## Setting the density of NaZnP (P4/nmm) by varying the strain along [001] under uniaxial stress

We search for the strain along [001] under uniaxial stress that sets the density of NaZnP (P4/nmm) to 3.548 g/cm³ within 0.007 g/cm³. Each run uses PET-OMAD-S in UPET. Calculations are available only at -3, -1.5, 0, +1.5 and +3 %.

At 0 %, the first calculation yields 3.598 g/cm³. The current result is too high. It is known that stretching a crystal usually lowers its density. This points to +3 %, which yields 3.527 g/cm³. Fitting a straight line to the last two points gives roughly +2.1 %. The nearest setting we can use is +1.5 %. It returns 3.562 g/cm³. The target of 3.548 g/cm³ lies between the results for +1.5 % and +3 %. These are neighbouring settings. Neither result lies within the tolerance. The closest is +1.5 %, with 3.562 g/cm³. Linear interpolation reaches the target at about +2.1 %.

All runs are listed below in the order in which they were made.

\begin{tabular}{lr}
\hline
strain (\%) & density (g/cm³) \\
\hline
0 & 3.598 \\
3 & 3.527 \\
1.5 & 3.562 \\
\hline
\end{tabular}